To find which of 13 films that contain nitrogen reaches an ionisation energy of 5.6 eV to within 0.1 eV, candidates were calculated in turn using PBEsol as implemented in GPAW 26.7.0. Earlier calculations give the mean nearest-neighbour distance for each candidate, as shown below.

```
candidate	crystal structure	film	mean nearest-neighbour distance (Å)
BN(11-20)	wurtzite	7.6 Å	1.49
YScInN3(110)	I4mm	7.0 Å	2.23
YAlN2(11-20)	R-3m	9.6 Å	2.00
Ca3BN3(110)	P4/mmm	10.0 Å	1.88
In3AsN2(100)	Imm2	7.5 Å	2.19
AlBN2(11-20)	R3m	4.3 Å	1.58
TaNO(010)	P2_1/c	5.0 Å	1.93
CsCNO(100)	Pnma	11.7 Å	1.67
AlB2N3(010)	Cc	12.1 Å	1.51
AlIn2P2N(11-20)	P3m1	5.8 Å	2.23
Al2PN(11-20)	P3m1	6.9 Å	1.97
ZrSiN2F2(010)	Fdd2	4.9 Å	1.75
AlN(110)	rock salt	21.5 Å	2.00
```

Earlier results for films that contain nitrogen show that those with a larger mean nearest-neighbour distance mostly have a lower ionisation energy, and this trend guided the choice. Starting with Ca3BN3(110), the calculation gives an ionisation energy of 2.8 eV. The value being too low, the search turns to BN(11-20), which has a smaller mean nearest-neighbour distance (1.49 Å). Its calculated value is 6.6 eV. A linear estimate from the two latest results places the target near a mean nearest-neighbour distance of 1.59 Å. The nearest remaining crystal is AlBN2(11-20) (1.58 Å), which yields 4.8 eV. Drawing a straight line through the last two points suggests a mean nearest-neighbour distance of roughly 1.54 Å, and AlB2N3(010), at 1.51 Å, is the closest candidate left. Its value is 5.4 eV. The search ended without a match. Taken together, the results and the rule that guided the search place the sought crystal at a mean nearest-neighbour distance between 1.49 Å and 1.51 Å, yet none of the remaining candidates falls within that interval. The closest value obtained was that of AlB2N3(010), at 5.4 eV.